Selecting from crystals of space group P-42m by net spin moment per atom

Problem: which of the 8 crystals of space group P-42m has a net spin moment per atom of 1.32 μB, to within 0.01 μB? The net spin moment per atom is calculated with PBE in VASP, one candidate at a time. From earlier calculations, the mean nearest-neighbour distances of the candidates are as follows.

```
candidate     mean nearest-neighbour distance (Å)
Ga2FeTe4                                    2.623
Li7MnAs4                                    2.481
Hf2TiVO8                                    1.914
NaLi2CuMoSe4                                2.538
Mn4H5                                       1.770
Hf2TiNbO8                                   1.973
Ga2CoTe4                                    2.592
MnAg7As4                                    2.572
```

In earlier results for crystals of space group P-42m, the mean nearest-neighbour distance and net spin moment per atom mostly move in opposite directions, a larger mean nearest-neighbour distance going with a smaller net spin moment per atom. This shapes the choice.

Starting with Ga2CoTe4, the calculated net spin moment per atom is 0.00 μB. Below target, so the next candidate has a smaller mean nearest-neighbour distance. This is Mn4H5, at 1.770 Å, giving 1.32 μB. This crystal therefore meets the requirement, which ends the search.